## Screening crystals that contain aluminium by effective electron mass

Here is the search for an effective electron mass of 0.265 mₑ, within 0.020 mₑ, among 10 crystals that contain aluminium. The effective electron mass was calculated for one candidate at a time, with PBE in SIESTA. I should mention that the crystal structures were relaxed beforehand with PBEsol, not with the method used here.

The table below gives the band gap for each candidate, taken from earlier calculations.

| candidate | structure | band gap (eV) |
|---|---|---|
| BaZrAl2O6 | P4/mmm | 1.7 |
| YAlN2 | P-6m2 | 0.4 |
| ScAlSi2O7 | C2 | 4.7 |
| LaAl2BO6 | R32 | 2.9 |
| AlGa7As6P2 | Cm | 1.0 |
| Al2In3P5 | R3m | 1.3 |
| Sc2Al2InN5 | R3m | 0.9 |
| GaAlSb2 | R3m | 0.4 |
| YAl2GaN4 | Pm | 2.2 |
| ScAl2GaN4 | Pm | 3.3 |

For crystals that contain aluminium, previous results suggest that where the band gap is larger, the effective electron mass is mostly larger too. I let that guide the search.

ScAl2GaN4 was calculated first and gave an effective electron mass of 0.316 mₑ.

With the result too high, I turned to LaAl2BO6, which has a smaller band gap (2.9 eV), and obtained 0.453 mₑ.

The result for LaAl2BO6 moved away from the target, against the rule of thumb, so the band gap is clearly not all that counts. Since the result is above the target, I picked YAl2GaN4, whose band gap is smaller, at 2.2 eV. It came out at 0.264 mₑ.

So this is the crystal in question, and the search ended after three runs.